## Finding the pressure that gives YAgO2 (P6_3/mmc) the density we want

Our goal here is a density of 6.35 g/cm³ for YAgO2 (P6_3/mmc), within 0.04 g/cm³. We vary the pressure and calculate each setting with CHGNet 0.3.0 in the chgnet package. The runs are limited to 0, 4, 8, 12 and 16 GPa, and nothing in between.

Running first at 12 GPa, we get 6.17 g/cm³.

Right now we are too low. Here the physics helps: pressure raises the density. That points us to 16 GPa, which gives 6.34 g/cm³.

That falls inside the tolerance around the target, and we are done after two runs.